At which biaxial strain in the (0001) plane does the volume per atom of AlGaSbAs (P3m1) come to 26.4 Å³ within 0.1 Å³? This was determined from a series of PBE calculations performed with GPAW. Runs are available at -1.5, -1, -0.5 and 0 % and at no other settings.

The initial setting of −0.5 % results in 26.8 Å³. Given that stretching a crystal usually gives it more volume, and that the value found so far is too high, the search continues at −1 %. The result there is 26.6 Å³.

A linear estimate based on the last two points places the target near −1.50 %. We therefore ran at −1.5 %, the closest setting available, and obtained 26.4 Å³. With the target of 26.4 Å³ now matched within the tolerance, the search ends after three runs.